LaAlO3 (cubic perovskite): the strain along [001] under uniaxial stress that gives a chosen band gap

For LaAlO3 (cubic perovskite), the strain along [001] under uniaxial stress is sought at which the band gap equals 4.432 eV to within 0.020 eV. The runs use G0W0@PBE in VASP. Relaxation of the crystal structures had been done with PBE before the present calculations. Calculations can be done at 0, +1, +2 and +3 % and at no other setting.

The first value, obtained at 0 %, is 4.699 eV. A value that is too high at the outermost setting leaves a single direction open. The search therefore continues with +1 % and obtains 4.555 eV. By a linear estimate from the last two runs, the target lies at about +1.9 %. The next run is at +2 %, the nearest available setting, and gives 4.418 eV. This is within the tolerance, and the search ends.